### Matching a required Young's modulus within a set of crystals of space group I-4m2

Calculations with PET-OMAD-S in UPET are used to find which of 11 crystals of space group I-4m2 has a Young's modulus of 95.13 GPa, within 8.00 GPa. They are made for one candidate at a time.

For each candidate, the mean nearest-neighbour distance is already known from previous calculations, and the table below gathers them.

```
candidate     mean nearest-neighbour distance (Å)
Ge3Pb5C2                                   2.5322
AlGa2P3                                    2.3582
Al2GaIn2N5                                 1.9857
AlGa2N3                                    1.9214
AlIn2As2N                                  2.3396
Y2AsPO8                                    1.7467
AlGa2Sb3                                   2.6500
Al3Ga2In2As7                               2.4872
KLiCdTe2                                   3.0191
TiWMo2Si8                                  2.6006
AlGa2As3                                   2.4549
```

For crystals of space group I-4m2, previous results indicate that the mean nearest-neighbour distance and the Young's modulus tend to move in opposite directions, those with a larger mean nearest-neighbour distance mostly having a lower Young's modulus. We use this to pick candidates.

Starting with Al2GaIn2N5, we find a Young's modulus of 198.29 GPa. Too high. Following the rule of thumb, we choose AlGa2P3, whose mean nearest-neighbour distance of 2.3582 Å is larger, and find 111.29 GPa. A linear estimate from the last two results places the target near a mean nearest-neighbour distance of 2.4274 Å. The closest candidate left is AlGa2As3, with 2.4549 Å. It yields 92.65 GPa. The result meets the target of 95.13 GPa within the tolerance, and this crystal is the one sought.